**Finding the biaxial strain in the (110) plane that gives BeTe (zinc blende) the wanted band gap**

For BeTe (zinc blende), the band gap should come to 2.632 eV, within 0.008 eV, and the task is to find the biaxial strain in the (110) plane that does this. Calculations are made with G0W0@PBE in VASP 6.6.1. Structural relaxation was done beforehand with PBEsol. Runs are possible only at the following settings: 0, +1.2, +2.4 and +3.6 %.

At 0 % the result is 2.748 eV. The starting point was the extreme setting, and the value it produced was too high. Because no setting lies further out, the remaining candidates are all on one side. Running +1.2 % gives 2.683 eV.

From the last two runs, a linear estimate gives +2.1 %. The closest setting available is +2.4 %, and it gives 2.631 eV. This lies within the tolerance of the target, so the search ends here.